Question: at which biaxial strain in the (001) plane does the band gap of Mg2Zn2Te3Se (Pm) reach 0.696 eV, within 0.007 eV? Calculations with PBEsol in VASP 6.6.1 answer it. Runs are possible only at the following settings: 0, +1, +2 and +3 %.

The search starts at +1 %, which gives 0.747 eV. Since the value is too high and the direction is not yet known, the next run is at +2 %. It gives 0.698 eV. This matches the target of 0.696 eV within the tolerance, so the search ends after two runs.